## Looking through crystals that contain cadmium for a given band gap

The question is which of 12 crystals that contain cadmium has a band gap of 0.8 eV, within 0.1 eV. I calculated the band gap for one candidate at a time, with HSE06 in the unnamed plane-wave code.

Earlier calculations give the formation energy of each candidate. Here they are:

```
candidate,structure,formation energy (eV/atom)
MgCd5Te6,Pm,-0.6723
AlGa3Cd4As4S4,R3m,-0.6443
La2CdSiO6,R-3,-2.8311
CdSnO3,R-3,-1.4607
ZnCd4Te4Se,R3m,-0.6200
Zn2Cd3Te3S2,R3m,-0.6277
Cd2Ge2As3P,C2,-0.1600
Zn2Cd2SeS3,R3m,-0.8338
CdSiO3,R-3,-2.0699
Cd2Si2AsP3,C2,-0.2572
Cd5Te2Se3,R3m,-0.6830
MgCdS2,P3m1,-1.1788
```

Earlier results for crystals that contain cadmium show that those with a higher formation energy mostly have a smaller band gap. I used that to choose among the candidates.

I started with Cd5Te2Se3, which gives 1.0 eV.

The value is too high. Next came ZnCd4Te4Se, with a higher formation energy of −0.6200 eV/atom. That gives 1.3 eV.

The rule of thumb doesn't hold for ZnCd4Te4Se. Its result moved away from the target, so formation energy is not the whole story. Since the value exceeds the target, we pick Cd2Si2AsP3, with a higher formation energy of −0.2572 eV/atom. Its result is 1.9 eV.

Cd2Si2AsP3 took the result further from the target. That shows the formation energy is only a rough guide. To bring the result down, a candidate with a higher formation energy is needed. The next calculation is for Cd2Ge2As3P, with a formation energy of −0.1600 eV/atom, and gives 0.7 eV.

So this is the crystal that meets 0.8 eV.